### Finding the biaxial strain in the (0001) plane that gives Al2Cu (P-3m1) the wanted strain normal to the plane

We look for the biaxial strain in the (0001) plane at which Al2Cu (P-3m1) has a strain normal to the plane of 0.6 %, within 0.1 %, and run LDA calculations in CP2K 2026.2 to find it. Only -2, -1, +1 and +2 % are available as settings for the runs.

Our first run uses +2 % and returns -1.2 %. The current value is too low. Physics tells us that a crystal that is stretched in a plane usually gets thinner across it. On that basis we pick -1 % next and get 0.6 %. This meets the target of 0.6 % within the tolerance, which ends the search after two runs.